Goal: find the biaxial strain in the (0001) plane at which the mean nearest-neighbour distance of MgAl2O4 (R3m) reaches 1.8439 Å, within 0.0005 Å. We run rigid-ion Morse calculations in LAMMPS. We can run the calculations only at -1.5, -1, -0.5 and 0 %.

The run at 0 % gives 1.8507 Å.

So far the value is too high, and stretching a crystal usually moves its atoms apart. This points to -1 % as the next setting. It gives 1.8438 Å.

This is within the tolerance, so the search stops here.

For exactly 1.8439 Å, interpolation between runs suggests about -0.986 %.